Searching crystals that contain selenium for a target mean nearest-neighbour distance

The task is to find which of 15 crystals that contain selenium has a mean nearest-neighbour distance of 2.400 Å, to within 0.030 Å. We work through the candidates one by one. The calculations use PET-MAD-S 1.6 in UPET.

For each candidate, the mean atomic mass is known in advance. The values are listed here.

<table>
<tr><th>candidate</th><th>mean atomic mass (u)</th></tr>
<tr><td>Cd3PtTeSe3 (P4/mmm)</td><td>112.1</td></tr>
<tr><td>Zn2Cd3TeSe4 (Cm)</td><td>91.1</td></tr>
<tr><td>ZnCu2SiSe3S (P1)</td><td>61.2</td></tr>
<tr><td>LiZnPSe4 (I-4)</td><td>59.9</td></tr>
<tr><td>Mg2BeCd4Se7 (R3m)</td><td>75.7</td></tr>
<tr><td>Mg4TeSe3 (P3m1)</td><td>57.7</td></tr>
<tr><td>Mg3CdSeS3 (Amm2)</td><td>45.1</td></tr>
<tr><td>SnPb4SeS4 (Imm2)</td><td>115.5</td></tr>
<tr><td>Zn4TeSeS2 (Amm2)</td><td>66.5</td></tr>
<tr><td>ZrHfSe4 (Pc)</td><td>97.6</td></tr>
<tr><td>Zn2GaAgSe4 (I-42m)</td><td>78.0</td></tr>
<tr><td>NaLaTeSe (R3m)</td><td>92.1</td></tr>
<tr><td>NaSc2AgTe3Se (P4/mmm)</td><td>85.3</td></tr>
<tr><td>Cd4Te3Se (P-4m2)</td><td>113.9</td></tr>
<tr><td>Ta3VSe10 (Cm)</td><td>98.8</td></tr>
</table>

The choice was guided by earlier results for crystals that contain selenium. In that group, those with a higher mean atomic mass mostly have a larger mean nearest-neighbour distance.

1. The first candidate is Cd4Te3Se. Its mean nearest-neighbour distance comes out as 2.779 Å.
2. Since the result is too high, we look for a lower mean atomic mass. Zn2GaAgSe4 has 78.0 u. Its result is 2.455 Å.
3. A linear estimate from the last two results gives a mean atomic mass of about 71.9 u. Mg2BeCd4Se7 is the closest of the remaining candidates, with 75.7 u. It gives 2.529 Å.
4. For Mg2BeCd4Se7, the result went the wrong way. The rule of thumb does not hold here. The mean atomic mass alone does not decide the result. The search goes on. Since the result is too high, we look for a lower mean atomic mass. Zn4TeSeS2 has 66.5 u. Its result is 2.404 Å.

It meets the target within the tolerance. The search needed four runs to find this crystal.